To find the strain along [100] under uniaxial stress at which W2Mo2Te5S3 (Pm) has a volume per atom of 22.924 Å³ (within 0.020 Å³), I ran r2SCAN+D3(BJ) calculations in VASP 6.6.1. Only -1.5, -0.75, 0, +0.75 and +1.5 % are available as settings for the runs.

The first run, at 0 %, gives 23.014 Å³. So far the value is too high. The next setting follows from the fact that stretching a crystal usually gives it more volume, which points to -1.5 %. Its result is 22.809 Å³. A linear estimate from the last two points puts the target near -0.66 %. The closest setting that can be run is -0.75 %, and it gives 22.910 Å³. That meets the target within the tolerance, and the search ends there.